Among 13 crystals that contain germanium, we look for a crystal whose band gap equals 0.321 eV within 0.060 eV. Each candidate is calculated in turn with rVV10 in the unnamed plane-wave code. We collect the formation energy of the candidates, taken from earlier calculations, in the following table.

```
candidate            formation energy (eV/atom)
GeBi3SbSe7 (P3m1)                       -0.3341
Ge2SeS (Pmc2_1)                         -0.3416
Ge2Sn2Te3S3 (P2_1)                      -0.2869
GeSnO2 (Cm)                             -1.2378
Ge2Pb2Te3Se3 (Cm)                       -0.1508
Ge4SeS3 (R3m)                           -0.3726
GaGeSnSbTe5 (P3m1)                      -0.1539
Pd2SiGeS6 (Cm)                          -0.5362
Al2Ge2Se5 (P-3m1)                       -0.5064
GeSn2Pb5Te2Se6 (Cm)                     -0.4170
Sc2GeTe4 (R3m)                          -0.8411
GeSn3O4 (Cm)                            -1.2810
Ge2Pb2TeSe2S (Pm)                       -0.3309
```

Earlier results for crystals that contain germanium show that those with a higher formation energy mostly have a smaller band gap, and this trend guides the choice among the candidates.

The first candidate, GeSn3O4, gives 1.383 eV. Being above the target, this points to a crystal with a higher formation energy, and Pd2SiGeS6, at -0.5362 eV/atom, yields 1.035 eV. This is too high, so we turn to a crystal with a higher formation energy: Ge2Pb2Te3Se3, with -0.1508 eV/atom, gives 0.000 eV. The straight line through the last two results meets the target at a formation energy of about -0.2703 eV/atom, so Ge2Sn2Te3S3, with -0.2869 eV/atom, comes next. It gives 0.307 eV. This crystal meets the requirement, and no further candidates need checking.